Tuning the uniaxial stress of Zn2GaCuS4 (I-42m) by strain along [001] under uniaxial stress

Using PET-OMat-S in UPET 0.3.1, we search for the strain along [001] under uniaxial stress that gives Zn2GaCuS4 (I-42m) a uniaxial stress of −0.455 GPa, within 0.090 GPa. Calculations were possible only at -1.5, -0.75, +0.75 and +1.5 %.

Starting with +1.5 %, we get 0.919 GPa. The value so far is too high. Since more stretching needs more tensile stress, the next setting should lie on the side that corrects this, so we try +0.75 %, which gives 0.462 GPa.

A linear estimate from the last two runs puts the target near −0.75 %, so we run at −0.75 %, the closest setting available, and get −0.438 GPa. The result is within the tolerance, so the search is complete after three runs in total.